# Target effective electron mass within crystals that contain scandium

The task is to find, among 10 crystals that contain scandium, one whose effective electron mass is 0.26 mₑ within 0.02 mₑ. Calculations use r2SCAN+D3(BJ) in VASP, one crystal at a time. Earlier calculations give the following band gap for the candidates.

```
candidate	structure	band gap (eV)
Mg2Sc2Te2S3	P-3m1	1.9
Sc4SbAs3Te4Se8	R3m	0.5
ScSbTeSe2	R3m	0.9
ScBN2	R3	1.0
ScH4NF4	I4/mcm	6.8
ScSbTe2Se	P2_1/m	1.0
ScB6N7	Fmm2	2.1
Sc3SbTe4Se2	Pm	0.8
Sc4Sb3AsTe4Se8	R3m	0.7
ScSb3Te2Se4	Cm	0.8
```

Guide for crystals that contain scandium, from earlier results: a larger band gap mostly comes with a larger effective electron mass. Calculated first, ScB6N7 has an effective electron mass of 0.70 mₑ. That is too high, so a crystal with a smaller band gap is next: Sc4Sb3AsTe4Se8, at 0.7 eV. It gives 0.44 mₑ. Above the target. A smaller band gap is tried with Sc4SbAs3Te4Se8 (0.5 eV), which gives 0.26 mₑ. This is the crystal the search was for, and no further candidate is checked.